Finding the pressure for a set lattice parameter c in Sb (R-3m)

This entry finds the pressure at which the lattice parameter c of Sb (R-3m) reaches 10.82 Å, within 0.01 Å. Calculations with PBEsol in VASP 6.6.1 supply each value. Runs are possible at 0, 0.5, 1 and 2 GPa only.

The initial setting is 1 GPa, and the result is 10.93 Å. The value so far is too high. Since pressure usually shortens the lattice parameters, the search moves to 2 GPa, which gives 10.81 Å. The value falls within the tolerance of the target, which ends the search. The runs, interpolated, reach exactly 10.82 Å at about 1.917 GPa.